The aim was to find the thickness of a hydrogen-capped film with (110) faces at which the ionisation energy of SnC (zinc blende) reached 4.703 eV, within 0.020 eV. This was done with PBE+D3 calculations in GPAW. The structures used here had previously been relaxed with PBEsol. Runs were possible at 3.6, 5.3, 7.1 and 8.9 Å and at no intermediate or further settings.

The search began at 8.9 Å, which gave 4.522 eV.

At the outermost setting the value was too low. This left the settings on one side only, and of these 5.3 Å was taken next. It gave 4.694 eV. This met the target within the tolerance, which concluded the search.